At which isotropic strain does the width of the top valence band of KZnF3 (cubic perovskite) come to 1.15 eV, within 0.02 eV? Calculations with PBE, carried out in the unnamed plane-wave code, are used to answer this. Only the settings 0, +0.6, +1.2, +1.8, +2.4 and +3 % are available for the runs.

The first run, at 0 %, gives 1.51 eV. The first run, at the extreme setting, gave a value that was too high, which leaves only one direction open. The run at +1.2 % comes next and yields 1.33 eV. The straight line through the two most recent results meets the target at roughly +2.40 %. At +2.4 %, the nearest setting available, the result is 1.16 eV. The target is thus met within the tolerance, and the search concludes after three runs.

The following table records each of the runs described above, in the order in which they were made.

| strain (%) | top valence band width (eV) |
|---|---|
| 0 | 1.51 |
| 1.2 | 1.33 |
| 2.4 | 1.16 |